Using UPET with PET-OMat-S, I determine at which pressure the lattice parameter a of AlBiO3 (R3c) is 5.319 Å, to within 0.005 Å. The set of settings I can compute is fixed to 0, 2.5, 5 and 10 GPa, and no other setting can be checked.

I start at 0 GPa. The result is 5.418 Å. The result so far is too high. Since pressure usually shortens the lattice parameters, I move to 5 GPa, which gives 5.365 Å. The linear estimate from the last two runs is about 9.3 GPa. The closest setting is 10 GPa. It gives 5.321 Å. With this the target is met, and I close the search after three runs.

I list the complete sequence of runs below, in the order in which I performed them.

```
pressure (GPa)  a (Å)
0               5.418
5               5.365
10              5.321
```